Thickness of a film with (110) faces required for a target ionisation energy in GaAs (zinc blende)

The question is which thickness of a film with (110) faces brings the ionisation energy of GaAs (zinc blende) to 4.924 eV, within 0.004 eV. Calculations with PBEsol in GPAW 26.7.0 answer it. The available settings are limited to 4, 10, 16 and 22 Å.

The first run, at 22 Å, gives 4.915 eV.

The first run used the setting at one end of the range, and its value came out too low. That leaves only the settings on one side, so 16 Å is tried next. It gives 4.926 eV.

The result lies within tolerance. Total: two runs.